Which of 12 crystals of space group R3m that contain tin has an elastic constant C44 of 33 GPa, to within 2 GPa? We calculate the elastic constant C44 for one candidate at a time, using PBE in CP2K 2026.2. Earlier calculations give the mean nearest-neighbour distance for every candidate, as shown here.

```
candidate  mean nearest-neighbour distance (Å)
SiSn2Pb                                   2.73
Si4SnC5                                   1.91
Hf2GeSn                                   2.80
SiGe7Sn2                                  2.51
CdSnTeS                                   2.89
SnPbSeS                                   2.97
GeSnPb2                                   2.84
Si3Ge3Sn4                                 2.57
SiSn2Pb7                                  2.91
Si6SnPb                                   2.47
MgSnN2                                    2.08
SnPb3                                     3.00
```

Among crystals of space group R3m that contain tin, a larger mean nearest-neighbour distance has mostly gone with a lower elastic constant C44 in earlier results, and this helps us decide what to try next. The search starts with SnPbSeS, for which we obtain 28 GPa. Since the value is too low, we look for a smaller mean nearest-neighbour distance. SiSn2Pb7 has 2.91 Å, and its result is 12 GPa. For SiSn2Pb7, the result moved away from the target, not towards it. The mean nearest-neighbour distance clearly does not tell the whole story, so the search goes on. We are below the target, so we go to SiSn2Pb, whose mean nearest-neighbour distance is smaller at 2.73 Å. This gives 19 GPa. Fitting a straight line to the last two results, we expect the target near a mean nearest-neighbour distance of 2.37 Å. We try Si6SnPb, the nearest remaining candidate at 2.47 Å, and get 39 GPa. The last two results define a straight line that reaches the target at a mean nearest-neighbour distance of about 2.55 Å. Si3Ge3Sn4, with 2.57 Å, is the closest of the remaining crystals, and it gives 29 GPa. A linear estimate from the last two results suggests a mean nearest-neighbour distance of about 2.53 Å. Among those left, SiGe7Sn2 is nearest at 2.51 Å. Its result is 33 GPa. This is within the tolerance, so this crystal is the one we were looking for.